In this exercise we ask at which pressure the density of CsBr (CsCl type) reaches 5.953 g/cm³, within 0.070 g/cm³. We answer it with PBEsol calculations in VASP 6.6.1. The available settings are limited to 0, 2, 4 and 8 GPa.

We start at 0 GPa. The result is 4.614 g/cm³. With the result too low, we use a piece of physics: pressure raises the density. That puts the next setting at 4 GPa, and the calculation gives 5.434 g/cm³. The last two runs define a straight line that meets the target at around 6.5 GPa. At 8 GPa, the closest setting, we get 5.962 g/cm³. That is within the tolerance of the target, so no further runs are needed.